**Screening films with (001) faces for a target maximum atomic spin moment**

This section searches 10 films with (001) faces for one with a maximum atomic spin moment of 0.786 μB, within 0.080 μB, calculating one candidate at a time with r2SCAN in the unnamed code.

Known values of mean nearest-neighbour distance, from earlier calculations, are collected in the table below for all candidates.

| candidate | crystal structure | film | mean nearest-neighbour distance (Å) |
|---|---|---|---|
| LiCu2F5(001) | Cmcm | 14.6 Å | 1.8738 |
| Ni(001) | fcc | 21.1 Å | 2.4417 |
| Ti2CrN3(001) | Immm | 8.8 Å | 2.0352 |
| CuWO4(001) | P2/c | 5.0 Å | 1.7935 |
| Al3Fe4(001) | I4/mmm | 9.8 Å | 2.5063 |
| Fe(001) | fcc | 3.4 Å | 2.4121 |
| ZrTiAg(001) | – | 12 Å, Ti at the surface | 2.8980 |
| Zn2CuAs2O8(001) | P-1 | 18.8 Å | 1.7455 |
| Mg4VO5(001) | I4/m | 4.2 Å | 2.0846 |
| AlIn2Fe4(001) | – | 10 Å, In at the surface | 2.5362 |

Earlier results for films with (001) faces show that those with a larger mean nearest-neighbour distance mostly also have a larger maximum atomic spin moment. This guides the choice of candidates.

Starting with Al3Fe4(001), the calculation gives 2.615 μB. Too high. Moving to a smaller mean nearest-neighbour distance, the next choice is Zn2CuAs2O8(001) (1.7455 Å), which yields 0.688 μB. According to a straight line through the last two results, the target corresponds to a mean nearest-neighbour distance near 1.7842 Å. CuWO4(001), whose mean nearest-neighbour distance of 1.7935 Å is closest among those left, yields 0.681 μB. For CuWO4(001), the value moved the wrong way despite the mean nearest-neighbour distance, which shows that the mean nearest-neighbour distance does not decide everything. The search continues from here. The next candidate, LiCu2F5(001), has a larger mean nearest-neighbour distance (1.8738 Å), as the last result was too low. It gives 0.767 μB. The target of 0.786 μB is met within the tolerance by this crystal, and no further candidates are needed.